Which pressure yields the wanted lattice parameter a in GeTe (R3m)

The goal is the pressure at which GeTe (R3m) has a lattice parameter a of 4.1609 Å, to within 0.0040 Å. Each run uses SevenNet-l3i5 in SevenNet 0.13.0. Runs are possible only at 0, 1.5, 3 and 4.5 GPa.

At 0 GPa, the result is 4.2123 Å.

The result is too high, and pressure usually shortens the lattice parameters. So 1.5 GPa is the next setting. It yields 4.1839 Å.

The linear estimate from the last two runs is about 2.7 GPa. We take 3 GPa, the nearest available, and obtain 4.1592 Å.

Close enough to the target of 4.1609 Å. The search ends after three runs.